For InTe (I4/mcm), the share of In replaced by Ga was sought at which the mean nearest-neighbour distance equals 2.9153 Å, within 0.0060 Å. The answer was obtained from PBE calculations in VASP 6.6.1. Runs can only be carried out at the following settings: 0, 25, 50, 75 and 100 %.

At 25 %, the first run gave 3.0404 Å. Too high a value was obtained, and one run does not show which way to go. A second run at 75 % gave 2.8969 Å.

The results at 25 % and 75 % lie on either side of the target. A run at 50 %, in between, gave 2.9114 Å. The tolerance is met by this value, so the search was concluded.